At which biaxial strain in its plane does the band gap of B2SbN (single layer) reach 0.435 eV, within 0.004 eV? Calculations with LAK in VASP answer this. Only the settings 0, +0.75, +1.5 and +2.25 % are available for calculation.

A first calculation at 0 % yields 0.351 eV. The search starts at an extreme setting, and the value there is too low. That leaves only one direction to go. Setting +0.75 % comes next and yields 0.383 eV.

Drawing a straight line through the two latest points puts the target near +1.97 %. At +2.25 %, the nearest setting we can use, the value is 0.438 eV. This result lies close enough to the target of 0.435 eV, and the search ends after three runs.